You wanted to know what biaxial strain in the (001) plane brings the density of TiNiSi2 (Pmn2_1) to 5.373 g/cm³, give or take 0.008 g/cm³. I ran PBEsol calculations in VASP to find out. Bear in mind that the only settings available for runs are -0.8, 0, +0.8 and +1.6 %.

A first calculation at 0 % came out at 5.320 g/cm³. Because stretching a crystal usually lowers its density, a value that is too low tells you which side of the range to search. I therefore went to -0.8 % and got 5.377 g/cm³. That falls within the tolerance, so no further runs were needed.